**Which of the crystals that contain palladium has the wanted longitudinal speed of sound**

Which of 12 crystals that contain palladium reaches a longitudinal speed of sound of 5.93 km/s, within 0.07 km/s? PET-OMat-S calculations in UPET test one candidate at a time.

The table lists the mean nearest-neighbour distance of each candidate, as known from earlier calculations.

| candidate | mean nearest-neighbour distance (Å) |
|---|---|
| SrLaPd4Ge4 (P4/mmm) | 2.7171 |
| ZrFePd (Imma) | 2.6900 |
| CoPdGe2 (P2_1) | 2.4458 |
| CoNiPd2 (P3m1) | 2.5287 |
| Fe2CoNi2Pd3 (Amm2) | 2.5903 |
| InPd2Sb (Pmn2_1) | 2.7159 |
| CoPdSi4 (P4/mmm) | 2.3540 |
| MnCoCu5Pd (Pmm2) | 2.5432 |
| FeCo3Ni3Pd (P4mm) | 2.5018 |
| In2Pd9Sn (P-3m1) | 2.8469 |
| Au3Pd2Pt2Rh (P2/m) | 2.7908 |
| NiPd3Pt2Si3 (Amm2) | 2.4180 |

Among crystals that contain palladium, those whose mean nearest-neighbour distance is larger have mostly shown a lower longitudinal speed of sound in earlier results. The search uses this as a guide. First candidate: InPd2Sb, with a longitudinal speed of sound of 3.63 km/s. The result is too low. Next comes CoPdSi4, whose mean nearest-neighbour distance is smaller (2.3540 Å). It gives 5.95 km/s. This crystal fits the target, so the search stops here.